Using UPET at the PET-OMAD-S level, we search for the strain along [010] under uniaxial stress at which the transverse strain of Nb3VCN3 (Pmm2) equals -0.39 % within 0.04 %. The available runs are restricted to settings of -2, -1, +1 and +2 %.

An initial calculation at -1 % yields 0.22 %. The value obtained so far is too high. Since a crystal that is stretched in one direction usually shrinks across it, the next run used +1 %, which gave -0.20 %.

From a linear estimate through the last two points, the target is expected near +1.9 %. We therefore run at +2 %, the closest available setting, and obtain -0.41 %. This falls within the tolerance, and the search is accordingly concluded.